Here we look for a crystal with an elastic constant C44 of 103 GPa, within 3 GPa, among 11 crystals that contain calcium. One candidate at a time is calculated with PBEsol using the unnamed plane-wave code. Since the formation energy of each candidate was calculated earlier, we can list it right away:

```
candidate   structure  formation energy (eV/atom)
CaCdBiF        P4/nmm                     -1.6099
Ca2ZrTiO6      P4/mmm                     -3.1639
Ca3SnO          Pm-3m                     -1.7037
CaMgBiF        P4/nmm                     -1.7594
Ba2CaTi3O9      P-3m1                     -3.2002
SrCaCu2P2       P-3m1                     -0.8801
Ca2AlAgS4       I-42m                     -1.3181
Ca3MnO4        P4/mmm                     -2.5542
Ca3BPO3      P6_3/mmc                     -2.4236
CaPb3Se2S2     P4/mmm                     -0.9270
Ca3GeAs         Pm-3m                     -0.5113
```

Here a trend helps: among crystals that contain calcium, a higher formation energy mostly goes with a lower elastic constant C44, according to earlier results. This guides which candidate to try next.

We begin with CaPb3Se2S2. Its calculated elastic constant C44 is 19 GPa.

Because the result is too low, we choose Ba2CaTi3O9, whose formation energy of -3.2002 eV/atom is lower. Its result is 103 GPa.

That value is close enough to the target of 103 GPa, and this crystal is the one the search was after. It took two runs.